## Finding the biaxial strain in the (0001) plane that gives Zn3TeS2 (P3m1) the wanted mean nearest-neighbour distance

This part looks for the biaxial strain in the (0001) plane that gives Zn3TeS2 (P3m1) a mean nearest-neighbour distance of 2.325 Å, within 0.001 Å. All runs use LDA in GPAW. Calculations are only available at the following settings: -2, -1, 0, +1 and +2 %.

The starting point is 0 %, with a result of 2.331 Å.

The value so far is too high. Since stretching a crystal usually moves its atoms apart, the next setting to try is -1 %, which gave 2.325 Å.

With that, the result is within the tolerance and the search is done.